Exercise: setting the lattice parameter b of AlGaIn2Sb4 (Cm) by changing the share of Sb replaced by As

At which share of Sb replaced by As does the lattice parameter b of AlGaIn2Sb4 (Cm) reach 4.546 Å, within 0.020 Å? We answer this with PBE calculations in VASP 6.6.1. The available runs cover 0, 25, 50, 75 and 100 %, and no other settings.

Our first run is at 50 %. The result is 4.390 Å. This value is below the target. With only one point, the direction is not yet clear, so we try 25 % next and get 4.469 Å. Fitting a straight line through the last two runs gives about 1 % for the target. The next run is therefore at 0 %, the nearest available setting, and gives 4.550 Å. With 4.550 Å at 0 %, the target of 4.546 Å is met after three runs.